For Zn2TeSe (R3m), we look for the strain along [0001] under uniaxial stress at which the volume per atom comes to 25.276 Å³, allowing 0.020 Å³ either way. We use PBEsol in VASP for each calculation. We can only run the calculations at the following settings: 0, +1, +2 and +3 %. Values in between are not available.

Our first run is at 0 %. It gives 25.154 Å³. So far the value is too low. Here some physics helps: stretching a crystal usually gives it more volume. Following that, we try +2 % and get 25.413 Å³. Following a straight line through the last two runs, the target should be at about +0.9 %. So we try +1 %, the nearest available setting, and get 25.281 Å³. This falls within the tolerance, so the search is finished.